### Search over strain along [111] under uniaxial stress for a given mean nearest-neighbour distance in GaIn3As4 (P-43m)

The aim is to find the strain along [111] under uniaxial stress at which the mean nearest-neighbour distance of GaIn3As4 (P-43m) comes to 2.582 Å, within 0.001 Å, using PBE calculations in GPAW 26.7.0. Calculations can be carried out only at the following settings: -0.8, 0, +0.8 and +1.6 %.

At +0.8 %, the first run gives 2.584 Å.

Physically, stretching a crystal usually moves its atoms apart. The value so far being too high, the next run uses 0 % and produces 2.582 Å.

The search is complete, since this value is within the tolerance.